Using GPAW with GLLB-SC, we search for the biaxial strain in the (0001) plane at which the minimum direct gap of SiC (P6_3mc) comes to 4.22 eV within 0.01 eV. All calculations start from structures that had already been relaxed with PBEsol. The calculations are limited to a fixed set of settings, namely 0, +1.5, +3 and +4.5 %.

The first run, at 0 %, gives 4.44 eV. With the first run already at an end of the range and its value too high, there was just one direction left to go. Moving that way to +1.5 % gave 4.41 eV. That moved toward the target without reaching it, so the next run goes further, to +4.5 %, and gives 4.22 eV. The result falls within the tolerance, which completes the search in three runs.